Among 8 crystals of space group R3m that contain nitrogen, one with an effective hole mass of 0.43 mₑ, within 0.02 mₑ, was sought by calculating candidates in sequence with VASP and LAK. I took the structures from an earlier relaxation with PBE.

The table below lists the band gap of each candidate, taken from earlier calculations.

| candidate | band gap (eV) |
|---|---|
| Sc4InN5 | 2.439 |
| Y2Sc2InN5 | 1.207 |
| Y2Sc4GaN7 | 0.811 |
| Ga4InN5 | 1.200 |
| Al4InN5 | 1.948 |
| AlB3N4 | 3.882 |
| AlInB2N4 | 1.211 |
| Y2Sc4AlN7 | 0.664 |

Earlier results show a tendency among crystals of space group R3m that contain nitrogen: a larger band gap mostly goes with a larger effective hole mass. This served as a guide for the choice.

A first calculation for Y2Sc4GaN7 gave 0.62 mₑ. To bring the value down, I chose Y2Sc4AlN7, whose band gap is smaller at 0.664 eV. Its result was 0.44 mₑ. That places the crystal within the tolerance, and the search among the candidates ended there.